At which share of W replaced by Nb does the density of GaW3 (Pm-3n) reach 12.51 g/cm³, within 0.40 g/cm³? Calculations with PBEsol in VASP 6.6.1 answer this. Runs can only be done at 0, 16.7, 50, 83.3 and 100 %. Nothing in between is available.

We start at 0 % and obtain 17.00 g/cm³.

With the first run at an extreme setting giving too high a value, there was only one way to go, and 50 % was run next, giving 12.65 g/cm³.

The target of 12.51 g/cm³ is met within the tolerance, and the search finishes after two runs.